Crystals of space group Fmmm that contain cobalt screened for a given formation energy

Among 13 crystals of space group Fmmm that contain cobalt, we looked for a crystal with a formation energy of 0.14 eV/atom, within 0.02 eV/atom. Each candidate was calculated separately with PBEsol in Quantum ESPRESSO.

The following table lists the mean atomic mass, already known for each candidate.

| candidate | mean atomic mass (u) |
|---|---|
| BaCo2CN | 56.2 |
| MnCo2 | 57.6 |
| Mn2Co | 56.3 |
| CoW2 | 142.2 |
| V2FeCo5N2 | 48.0 |
| Fe5Co2 | 56.7 |
| HfCoW | 140.4 |
| FeCoB | 41.9 |
| CoNiB | 42.8 |
| Fe3Co2 | 57.1 |
| CoRu2 | 87.0 |
| Fe2Co | 56.9 |
| Co3Rh2 | 76.5 |

We used a trend seen in earlier results for crystals of space group Fmmm that contain cobalt: a higher mean atomic mass mostly went with a higher formation energy.

The search began with CoRu2. Its formation energy was calculated as 0.49 eV/atom.

Because the last result was too high, FeCoB, with a lower mean atomic mass of 41.9 u, was calculated next and gave −0.34 eV/atom.

From the last two results, a linear estimate pointed to a mean atomic mass of about 68.0 u. Among the remaining candidates, Co3Rh2 was closest, with 76.5 u, and its result was 0.26 eV/atom.

A linear estimate based on the last two results gave a mean atomic mass of about 69.6 u. MnCo2, with 57.6 u, came nearest of the candidates left and gave 0.15 eV/atom.

The calculation for MnCo2 gave 0.15 eV/atom, which met the target of 0.14 eV/atom. In total, four runs were needed.